Search among films with (010) faces that contain oxygen for a target ionisation energy

Candidates are taken from 12 films with (010) faces that contain oxygen and calculated one by one with Quantum ESPRESSO at the PBE level, until one has an ionisation energy within 0.200 eV of 5.748 eV.

The band gap of each candidate is known from earlier calculations:

```
candidate	crystal structure	film	band gap (eV)
MgZnO2(010)	Cm	8.3 Å	2.09
Mg3ZnO4(010)	C2/m	6.0 Å	1.51
TaNbO5(010)	Cm	3.9 Å	2.77
TeO2(010)	P2_12_12_1	7.7 Å	3.02
Cs2CuAgO2(010)	C2/m	5.9 Å	0.91
GeSnO4(010)	Pmn2_1	9.3 Å	1.49
ZrTiO4(010)	P2_12_12	7.7 Å	2.63
MgHf2O5(010)	Cmcm	10.4 Å	3.60
Bi4PClO4(010)	C2/m	3.9 Å	1.20
Ti2N2O(010)	Cmc2_1	6.1 Å	2.06
Ba2PdO3(010)	Immm	4.1 Å	0.71
YTaO4(010)	P2/c	11.1 Å	4.14
```

Among films with (010) faces that contain oxygen, a larger band gap has mostly gone with a higher ionisation energy in earlier results, and the search uses this. TaNbO5(010) is calculated first. Result: 6.740 eV. The value is too high. MgZnO2(010), whose band gap is smaller at 2.09 eV, is calculated next and gives 5.742 eV. Search complete: this crystal meets 5.748 eV.